## Finding the strain along [1-100] under uniaxial stress that gives WN2 (P-6m2) a chosen minimum direct gap

In this part I wanted to find out at which strain along [1-100] under uniaxial stress the minimum direct gap of WN2 (P-6m2) reaches 2.13 eV, within 0.01 eV. To answer this I ran calculations with HSE06 in VASP 6.6.1. The crystal structures used here had already been relaxed with PBEsol. I could only run the calculations at -1, 0, +1 and +2 %.

I started at 0 % and got 2.07 eV. With the value too low and only one point so far, I needed a second run to see the trend. At +1 % I got 2.05 eV. Since the value moved away from the target, I turned around and tried -1 %, which gave 2.14 eV. That is close enough to the target of 2.13 eV, and the search ended after three runs.